This search goes through 8 crystals of space group P-6m2, calculating one formation energy at a time with LAK in VASP 6.6.1, until one comes within 0.030 eV/atom of −0.768 eV/atom. We start from the mean nearest-neighbour distance of each candidate, which earlier calculations have already provided:

```
candidate  mean nearest-neighbour distance (Å)
Ti4AlPbC2                                2.353
Ti4AlSnC2                                2.341
SrIr2PbO6                                2.197
Ti4AlGeC2                                2.305
CsZnSb                                   3.150
Al2AsP                                   2.566
Ti4AlSiC2                                2.292
ZrHfN2                                   2.288
```

We can narrow the search with a trend seen in earlier results for crystals of space group P-6m2: those with a larger mean nearest-neighbour distance mostly also have a higher formation energy.

First, we calculate Ti4AlSnC2. The result is −0.715 eV/atom.

Too high. The next choice is Ti4AlGeC2, with a smaller mean nearest-neighbour distance of 2.305 Å, and it yields −0.780 eV/atom.

This crystal is the one we were looking for, so the search ends after two runs.